Calculations with PBEsol in Quantum ESPRESSO are carried out at several values of the biaxial strain in the (001) plane until the longitudinal speed of sound of Sn (diamond) lies within 0.008 km/s of 3.421 km/s. Runs can be performed only at 0, +1.5, +3 and +4.5 %.

The initial run is made at 0 % and gives 3.525 km/s.

At the extreme setting used first, the value was too high. This leaves only the settings on one side to be tried. The run at +3 % gives 3.423 km/s. This falls within the tolerance of the target, so the search ends.